Calculations with r2SCAN+rVV10 in VASP serve to locate the biaxial strain in the (001) plane at which TiRh (P4/mmm) reaches an in-plane stress of 2.28 GPa, within 0.20 GPa. Runs are possible at -2, -1, +1 and +2 % only, so the answer has to be one of these settings.

The first run, at −1 %, gives −2.38 GPa. The value so far is too low. Since more stretching needs more tensile stress, the next setting is +1 %, which gives 1.85 GPa. The last step went the right way but not far enough, so the next run is at +2 %, further on. It gives 2.79 GPa. Since the target of 2.28 GPa falls between the results for +1 % and +2 %, and no setting lies between these two, no run can meet the tolerance. Setting +1 % gives the closest value, 1.85 GPa. Interpolating linearly, the target would be reached at about +1.5 %.

Below, the runs are collected in the order in which they were performed.

```
strain (%)  in-plane stress (GPa)
−1                          −2.38
1                            1.85
2                            2.79
```